Using LDA in CP2K, the change in volume per atom is calculated for one candidate after another, in order to find which of 9 oxygen-doped crystals reaches 0.293 % within 0.070 %. Earlier calculations give the following values of distance to the site's neighbours for the candidates.

```
candidate,crystal structure,defect,mean distance to neighbours (Å)
Ga3P2N,P3m1,"O-doped, cell of 24 atoms",2.31
InAlN2,P3m1,"O-doped, cell of 36 atoms",2.09
Sc5AlN6,P2/m,"O-doped, cell of 24 atoms",2.22
GeS,R3m,"O-doped, cell of 32 atoms",2.67
Si3Ge3N8,Pm,"O-doped, cell of 28 atoms",1.84
AlGa2In3N6,P3m1,"O-doped, cell of 48 atoms",2.11
CrMo3CN3,P3m1,"O-doped, cell of 32 atoms",2.20
ScB2,P6/mmm,"O-doped, cell of 24 atoms",2.05
Ge3N4,Fd-3m,"O-doped, cell of 28 atoms",2.04
```

The choice is guided by earlier results for oxygen-doped crystals: where the distance to the site's neighbours is larger, the change in volume per atom mostly takes a smaller value.

The first candidate is O-doped CrMo3CN3, whose change in volume per atom comes out as 0.013 %. As the value falls short of the target, the next candidate should have a smaller distance to the site's neighbours. This is O-doped AlGa2In3N6, at 2.11 Å, which gives 0.293 %. The search is thus complete: this crystal meets the requirement within the tolerance.